This search looks for the strain along [100] under uniaxial stress at which the minimum direct gap of GeSnO4 (Pmn2_1) comes to 0.54 eV, to within 0.01 eV. revPBE+D3 calculations, run in SIESTA. Geometry came from a prior PBE relaxation. Runs are possible only at 0, +0.5, +1 and +1.5 %.

Run 1: 0 %, result 0.64 eV. Too high on the first run, which already used an extreme setting. The search can only continue on the opposite side. +1 % gives 0.57 eV. Drawing a line through the last two results gives about +1.43 %. At +1.5 % the result is 0.54 eV. That meets the target of 0.54 eV within tolerance. Search closed after three runs.